Goal: find the share of O replaced by S at which TiO2 (rutile) has a lattice parameter c of 3.02 Å, within 0.02 Å. We use SevenNet-l3i5 calculations in SevenNet. Values are available at 0, 25, 50 and 100 %. Other settings have no entries.

Run 1 is at 50 %. The result is 3.15 Å. The result is above the target. A second run at 0 % shows the direction. It gives 2.97 Å.

Drawing a straight line through the last two results puts the target near 14 %. The closest setting we can use is 25 %. The result is 3.03 Å. The target is met within the tolerance. The search ends after three runs.

Each run described above appears in the table below, in order.

```
share replaced (%)  c (Å)
50                   3.15
0                    2.97
25                   3.03
```